# Searching crystals that contain lanthanum for a wanted Young's modulus

Problem: which of 9 crystals that contain lanthanum has a Young's modulus of 71.3 GPa, within 6.0 GPa? The Young's modulus is calculated with MACE-MPA-0 in MACE, one candidate at a time.

Given data: the volume per atom of every candidate, taken from earlier calculations.

```
candidate           volume per atom (Å³)
La3ScO6 (Cm)                       16.84
LaTaO4 (P2/c)                      14.07
CaLa2NbO6 (P2_1/c)                 14.44
LiLaCdP2 (Pmmm)                    20.27
LaYGa2O6 (P4/mmm)                  11.66
CsLaHf2O6 (P4/mmm)                 14.49
LaGdSO2 (P3m1)                     18.64
LaAlPt2Si (P4/nmm)                 19.23
LaScIn2O6 (P-6m2)                  15.09
```

Since earlier results for crystals that contain lanthanum mostly pair a larger volume per atom with a lower Young's modulus, this trend directs the search.

The search begins with CsLaHf2O6, which gives 228.6 GPa.

To bring the value down, LiLaCdP2 is taken next, since its volume per atom is larger (20.27 Å³). The result is 69.6 GPa.

Here the crystal meets the target of 71.3 GPa, and no further candidates need checking.